The task is to find, among 10 crystals of space group P4/mmm, a crystal whose mean nearest-neighbour distance is 2.84 Å to within 0.03 Å. Each candidate is calculated separately using VASP with LAK. The mean atomic mass of each candidate is already known and is listed below.

| candidate | mean atomic mass (u) |
|---|---|
| Al2PN | 25 |
| BaHfAl2O6 | 47 |
| Al2CoRu | 53 |
| LiNiO2 | 24 |
| ScAlN2 | 25 |
| BaZrAl2O6 | 38 |
| BaTiAl2O6 | 34 |
| MnFe | 55 |
| SnSb | 120 |
| Fe3Ni2Pt | 80 |

Earlier results for crystals of space group P4/mmm indicate that the mean nearest-neighbour distance tends to be larger when the mean atomic mass is higher, so I chose candidates with this in mind.

First I calculated BaTiAl2O6, and the mean nearest-neighbour distance is 1.99 Å.

The value is below the target. I therefore chose SnSb, with its higher mean atomic mass of 120 u, and got 3.14 Å.

The value is above the target. I therefore chose Fe3Ni2Pt, with its lower mean atomic mass of 80 u, and got 2.57 Å.

After three runs, I have not found the crystal I was looking for. From the results so far and the rule behind the search, it should have a mean atomic mass between 80 u and 120 u, but none of the candidates I have not yet tried falls in that range. The closest result was that of Fe3Ni2Pt, at 2.57 Å.